We search 15 crystals that contain ruthenium for a Debye temperature of 201.46 K. The tolerance is 9.00 K. Candidates are calculated one after the other with SevenNet-0 in SevenNet. Known values of mean nearest-neighbour distance from earlier calculations:

```
candidate           mean nearest-neighbour distance (Å)
HfTiRuN3 (Imm2)                                    2.08
BaSrRu2O6 (Fm-3m)                                  2.18
Al4Co2PtRu (Cmmm)                                  2.53
AlRhRu (Pmmm)                                      2.55
Al4CoAgRu2 (R-3m)                                  2.49
Co4Rh3Ru5 (C2)                                     2.57
CoRuSiGe (P4mm)                                    2.47
AlRu (CsCl type)                                   2.60
IrRu6 (P-3m1)                                      2.69
CoNiCuRu (I-4m2)                                   2.56
TaRuO4 (P2_1/c)                                    2.01
TaRuO4 (Pmmm)                                      2.00
Sr2HfRuO6 (P4/mmm)                                 2.18
IrRuO4 (Cmmm)                                      1.97
TiRu (CsCl type)                                   2.67
```

The choice follows a trend from earlier results for crystals that contain ruthenium: where the mean nearest-neighbour distance is larger, the Debye temperature is mostly lower. The first candidate is HfTiRuN3. Its Debye temperature comes out at 364.43 K. Too high, so a crystal with a larger mean nearest-neighbour distance is tried: IrRu6, at 2.69 Å, which gives 202.58 K. The result is close enough to 201.46 K, so this is the crystal looked for.